Tuning the minimum direct gap of SnS2 (CdI2 type) by number of layers

My aim in this section is to find the number of layers at which SnS2 (CdI2 type) attains a minimum direct gap of 2.559 eV, to within 0.007 eV. The calculations were done with HSE06@PBE, using GPAW. Before these calculations, I relaxed the structures with a different method, PBE+D3(BJ). The available data are limited to the settings 1, 2, 3 and 4 layers.

The run at 3 layers, with which I began, gives 2.538 eV. As the value is too low and its dependence on the setting is not yet known, I made a second run at 4 layers. It gives 2.505 eV.

The direction was wrong. On the other side, at 1 layer, I find 2.669 eV. Because 1 layer and 3 layers give results on opposite sides of the target, I next ran at 2 layers, which lies between them, and found 2.556 eV. With this result inside the tolerance, no further runs are needed. The search took four runs.